Here is how I looked for the pressure that brings the lattice parameter a of Ba2Ag2SeC (P-6m2) to 4.439 Å, within 0.002 Å. All runs used PBE in SIESTA 5.4.2. Only 0, 0.5, 1 and 1.5 GPa are available as settings for these runs.

The first run, at 0 GPa, gave 4.459 Å. With the current value too high, and given that pressure usually shortens the lattice parameters, the sensible next step was 1 GPa. It produced 4.438 Å. With that, the target of 4.439 Å is met within the tolerance, and the search is done. An interpolation between the runs places exactly 4.439 Å at about 0.952 GPa.